To find the pressure at which the lattice parameter a of Li2AuSn (F-43m) is 6.52 Å, within 0.01 Å, I ran a series of calculations with optB88-vdW in SIESTA. Bear in mind that the calculations can be set up at 0, 1.5, 3, 4.5 and 6 GPa and at no other settings.

The first setting was 0 GPa, with a result of 6.57 Å. Since the value was too high and pressure usually shortens the lattice parameters, the sensible next step was 3 GPa. It gave 6.47 Å. On a straight line through the previous two points the target falls at about 1.5 GPa. Taking the nearest setting, 1.5 GPa, gave 6.52 Å. Since this lies within the tolerance, the search was complete after three runs.